The aim is to find which of 12 films that contain aluminium has an electron affinity of 4.16 eV, within 0.07 eV. The electron affinity is calculated for one candidate at a time, with HSEsol in VASP. Before these calculations, all structures were relaxed with PBE.

The table below lists the band gap for each candidate. The values come from earlier calculations.

```
candidate         crystal structure                    film  band gap (eV)
ScAlN2(001)                       –  9 Å, Al at the surface            1.5
AlInCu2O4(11-20)              P-3m1                   7.8 Å            1.5
AlIn2AsP2(11-20)               P3m1                   8.3 Å            2.0
Al5SbAs3P(010)                 Imm2                   4.1 Å            2.1
AlGa2Sb3(100)                  Imm2                   6.6 Å            0.7
AlGaSbAs(11-20)                P3m1                   4.2 Å            2.3
Sc2AlN3(10-10)                P-3m1                  13.4 Å            1.8
Sc2AlInN4(11-20)               P3m1                   6.9 Å            2.6
Al2SbAs(100)                  P-4m2                  19.1 Å            1.3
AlB2N3(100)                    Imm2                   5.5 Å            3.9
AlN(10-10)                 wurtzite                  13.6 Å            3.9
AlP(110)                zinc blende                   3.9 Å            3.0
```

For films that contain aluminium, earlier results link band gap and electron affinity. Those with a larger band gap mostly have a smaller electron affinity. This relation guides the choice.

The first calculation is for AlP(110). It yields an electron affinity of 3.55 eV. A result that is too low calls for a smaller band gap. The candidate Al5SbAs3P(010) has 2.1 eV. It yields 3.49 eV. With Al5SbAs3P(010), the search moved away from the target despite the rule of thumb. The band gap is only part of the picture. Being below the target, this calls for a candidate with a smaller band gap. Al2SbAs(100), at 1.3 eV, gives 4.13 eV. This crystal is therefore the one that was sought.